The task is to find the biaxial strain in the (001) plane at which the density of states near the Fermi level of Nb2W2Mo (I4/mmm) reaches 0.582 states/eV per atom, within 0.006 states/eV per atom. Calculations with PBE in CP2K 2026.2 answer it. The search is limited to 0, +1.5, +3 and +4.5 %. Runs cannot be made at any other setting.

At 0 %, the first calculation gives 0.549 states/eV per atom. The first run used the setting at one end of the range. Its value was too low. Only settings on one side remain. The next run uses +3 %. It gives 0.600 states/eV per atom.

The last two runs define a straight line. It meets the target near +1.9 %. The run is made at +1.5 %, the nearest setting, and gives 0.571 states/eV per atom. The search ends without a match. The results for +1.5 % and +3 % bracket 0.582 states/eV per atom. No setting lies between them. Neither is close enough. The best is +1.5 %, which gives 0.571 states/eV per atom. A line through both results crosses the target near +2.1 %.